The question considered here is which of 12 crystals of space group R3m that contain arsenic has a minimum direct gap of 1.6 eV, within 0.1 eV. The minimum direct gap is calculated for one candidate at a time with HSE06 in VASP. Before these calculations, the structures were relaxed with a different method, PBE. As a guide, the table below gives the mean atomic mass, which is known for every candidate:

```
candidate	mean atomic mass (u)
Mg2AsCl	40
Mg2AsF	36
Mg2AsBr	51
Al5As3P2	42
Mg2AsI	63
Al5As2P3	38
Al4SbAs3	57
GaBSbAs	69
Al4Ga3As7	60
GaIn3SbAs3	95
GaInSbAs	95
Al2AsP	40
```

Earlier results for crystals of space group R3m that contain arsenic show that those with a higher mean atomic mass mostly have a smaller minimum direct gap. This guides the choice of candidates. The first calculation concerns GaBSbAs, and the result is 1.4 eV. Since the value is too low, Al4Ga3As7 is calculated next, its mean atomic mass (60 u) being lower. The result is 1.6 eV. This value agrees with the target of 1.6 eV within the tolerance, so this crystal is the one sought.